At what pressure does the density of NiAu3 (Cu3Au type) reach 17.274 g/cm³, to within 0.040 g/cm³? We answer this with calculations using PBE in CP2K. Calculations can only be run at the following settings: 0, 2, 4, 6 and 8 GPa.

The first calculation is made at 0 GPa and gives 16.658 g/cm³.
Our value is too low. It is known that pressure raises the density, so the search continues with 4 GPa. This gives 17.065 g/cm³.
A linear estimate from the last two runs puts the target at about 6.1 GPa. The nearest setting we can use is 6 GPa, giving 17.253 g/cm³.
As this falls within the tolerance, we stop the search, having made three runs in total.